At what biaxial strain in the (001) plane is the mean nearest-neighbour distance of TiAlCo2 (P4/mmm) equal to 2.5445 Å, within 0.0010 Å? We answer with SevenNet-l3i5 runs in SevenNet. We may compute the crystal at -1, 0, +1 and +2 % and at no other setting.

Start at -1 %: the result is 2.5197 Å.

Because stretching a crystal usually moves its atoms apart, a result that is too low calls for +1 % next. It gives 2.5357 Å.

A straight line through the last two runs reaches the target at about +2.1 %. The nearest available setting is +2 %, which gives 2.5449 Å.

This lies within the tolerance, so the search ends after three runs.